## Finding the biaxial strain in the (001) plane that gives SiGe2Sn3 (Imm2) the wanted in-plane stress

Here the target is an in-plane stress of 0.827 GPa for SiGe2Sn3 (Imm2), within 0.200 GPa, and the quantity we vary is the biaxial strain in the (001) plane. Calculations are done with r2SCAN in VASP 6.6.1. Keep in mind that calculations are available only at -2, -1, +1 and +2 %, so the answer has to be one of these settings.

We start at −1 % and obtain −0.997 GPa. So far the result is too low. Recall that more stretching needs more tensile stress. Following that, we try +1 % next and obtain 0.943 GPa. The result lies within the tolerance, and we are done. For the record, interpolation between the runs places exactly 0.827 GPa near +0.88 %.